Among 9 sheets that contain fluorine, the one with a minimum direct gap of 0.764 eV is to be found, to within 0.100 eV. The candidates are calculated one at a time in VASP 6.6.1 with rev-vdW-DF2.

For each candidate, the mean nearest-neighbour distance has been calculated before. The values are as follows.

```
candidate          form  mean nearest-neighbour distance (Å)
CaSnI2F2   single layer                               2.7082
WO2F2          3 layers                               1.8218
TlF            3 layers                               2.4715
BaSnF4     single layer                               2.3453
PtAsF      single layer                               2.3538
PbIF           2 layers                               2.8316
SnF4           3 layers                               1.9692
SrBiS2F        2 layers                               2.5680
SnPbNF     single layer                               2.3055
```

Earlier results for sheets that contain fluorine show that those with a larger mean nearest-neighbour distance mostly have a smaller minimum direct gap. This is used to guide the choice of the next candidate.

The calculation is first made for WO2F2, giving 3.651 eV. The value is too high. The next candidate is therefore SrBiS2F, whose mean nearest-neighbour distance of 2.5680 Å is larger, and 0.699 eV is found for it. With this crystal the target is reached, so no further candidates need to be calculated.